Picking a candidate from crystals of space group Cm that contain sulfur with a given effective hole mass

We have 12 crystals of space group Cm that contain sulfur and want the one whose effective hole mass is 0.54 mₑ, give or take 0.07 mₑ. Each candidate is calculated separately with PBE in VASP. For each candidate, the minimum direct gap is known from earlier work. The table lists them.

| candidate | minimum direct gap (eV) |
|---|---|
| Be3HgS4 | 1.830 |
| Ge4SN4O | 2.347 |
| ZnCdHgS3 | 0.635 |
| ZnCd5S6 | 1.125 |
| CuAg2TeS3I | 0.735 |
| ZnBe3TeSe2S | 1.748 |
| Ge2Bi2Te3S2 | 0.705 |
| Tl3AsSe2S | 0.939 |
| SrSiGe2S5 | 1.155 |
| Zn3CdSeS3 | 1.439 |
| Cd6Te3Se2S | 0.302 |
| RbNaAu6S4 | 1.138 |

Earlier results for crystals of space group Cm that contain sulfur show that those with a larger minimum direct gap mostly have a larger effective hole mass. That is a useful guide when choosing the next candidate.

The first candidate is RbNaAu6S4, and its effective hole mass comes out at 1.89 mₑ. We are above the target, so I chose ZnCdHgS3, which has a smaller minimum direct gap (0.635 eV). The calculation gives 0.22 mₑ. The linear estimate through the last two runs is a minimum direct gap near 0.731 eV. The best match left is CuAg2TeS3I, with 0.735 eV, giving 0.82 mₑ. To bring the value down, the next candidate needs a smaller minimum direct gap. That is Ge2Bi2Te3S2, with 0.705 eV, which gives 0.49 mₑ. So this crystal is the one, found after four runs.